A screen of crystals with the zinc-blende structure that contain arsenic for a given density

Target: a density of 5.73 g/cm³ ± 0.20 g/cm³, sought among 10 crystals with the zinc-blende structure that contain arsenic. Each candidate is a separate PBEsol calculation in GPAW.

The table below gives the known mean atomic mass for every candidate.

| candidate | mean atomic mass (u) |
|---|---|
| TaAs | 128 |
| BAs | 43 |
| GaAs | 72 |
| ScAs | 60 |
| LaAs | 107 |
| TlAs | 140 |
| InAs | 95 |
| AlAs | 51 |
| SnAs | 97 |
| TiAs | 61 |

For crystals with the zinc-blende structure that contain arsenic, earlier results link a higher mean atomic mass to a higher density in most cases, so candidates were chosen with this in mind.

AlAs is calculated first and gives 3.68 g/cm³. With the result too low, the next choice is InAs, which has a higher mean atomic mass (95 u). The calculation gives 5.61 g/cm³. This crystal meets the target within the tolerance, and the search finished after two runs.